## Finding the biaxial strain in the (001) plane that gives NbC (rock salt) the wanted maximum zone-centre phonon frequency without LO shift

The aim was to find the biaxial strain in the (001) plane at which NbC (rock salt) has a maximum zone-centre phonon frequency without LO shift of 558 cm⁻¹, to within 1 cm⁻¹, using PBEsol calculations in VASP. The available runs are restricted to 0, +0.8, +1.6 and +2.4 %, and intermediate settings were not computed.

The first run, at 0 %, gives 542 cm⁻¹. With the first run at an extreme setting giving too low a value, there was only one way to go, and +1.6 % was run next, giving 559 cm⁻¹. With this the target of 558 cm⁻¹ is met within the tolerance, and the search is complete.